Here the biaxial strain in the (0001) plane is varied until the density of Sc2CO (R-3m) comes to 3.994 g/cm³, allowing 0.007 g/cm³ either way. Each run is a MACE-MPA-0 calculation in MACE 0.3.16. The set of settings is fixed at -0.8, 0, +0.8 and +1.6 %, and runs outside that set are not possible.

The first run, at 0 %, gives 4.041 g/cm³. The value so far is too high. Since stretching a crystal usually lowers its density, the next setting to try is +1.6 %, which gives 3.953 g/cm³. From a straight line through the two most recent results, the target should be at about +0.85 %. The run at +0.8 %, as close as possible to that, gives 3.996 g/cm³. This result is close enough to 3.994 g/cm³, and the search ends after three runs.